For ZnTe (zinc blende), the minimum direct gap depends on the biaxial strain in the (001) plane. This search finds the biaxial strain in the (001) plane that gives a minimum direct gap of 1.988 eV, within 0.005 eV. The calculations are done with HSE06 in PySCF. The calculations start from structures that had already been relaxed with PBEsol. The available settings are limited to -0.8, 0, +0.8 and +1.6 %.

Run one uses 0 %. It yields 1.976 eV.

The value is too low. One run is not enough to know which way to go. A second run at -0.8 % provides this. It gives 1.988 eV. The target of 1.988 eV is reached within the tolerance. The search stops after two runs.